The task is to find, among 12 crystals of two elements, one with an elastic constant C11 within 10.0 GPa of 361.0 GPa. Each candidate requires a separate r2SCAN calculation in the unnamed plane-wave code.

Earlier calculations give the following values of mean nearest-neighbour distance for the candidates.

\begin{tabular}{lrr}
\hline
candidate & structure & mean nearest-neighbour distance (Å) \\
\hline
Ge7Sn & P-43m & 2.496 \\
MgCu2 & P6/mmm & 2.535 \\
Ge3N4 & Fd-3m & 1.921 \\
WO3 & P4/nmm & 1.817 \\
NiAs2 & Pa-3 & 2.390 \\
Nb5Se4 & I4/m & 2.641 \\
NaCu2 & cubic Laves & 2.670 \\
CdAu & CsCl type & 2.904 \\
InP & rock salt & 2.747 \\
TaNb2 & cubic Laves & 2.852 \\
AlN & zinc blende & 1.892 \\
Cu2O & Pn-3m & 1.838 \\
\hline
\end{tabular}

Earlier results for crystals of two elements show that those with a larger mean nearest-neighbour distance mostly have a lower elastic constant C11. This guides the choice of the next candidate. The first run, on Cu2O, yields 139.1 GPa. Too low. Next: WO3, with a smaller mean nearest-neighbour distance (1.817 Å). Result: 354.8 GPa. The tolerance is met, and this crystal is the one looked for. The search took two runs.